Which biaxial strain in the (10-10) plane brings the band gap of SiPbF6 (R-3) to a set value

For SiPbF6 (R-3), the band gap is to be brought to 5.527 eV, within 0.006 eV, by choosing the biaxial strain in the (10-10) plane. Calculations with LDA in GPAW at different settings settle the question. Here the available settings are -1, -0.5, 0, +0.5 and +1 %, and results exist for no others.

A first calculation at 0 % yields 5.498 eV. The result falls short of the target, and one run cannot tell us which way to go. A second run at -0.5 % gives 5.464 eV. On a straight line through the last two points, the target lies at about +0.43 %. The closest setting we can use is +0.5 %, and there the result is 5.527 eV. Since this lies within the tolerance of the target value, we stop here, having made three runs in total.

The following table gathers the runs from the steps above, kept in the sequence in which they were made.

```
strain (%),band gap (eV)
0,5.498
-0.5,5.464
0.5,5.527
```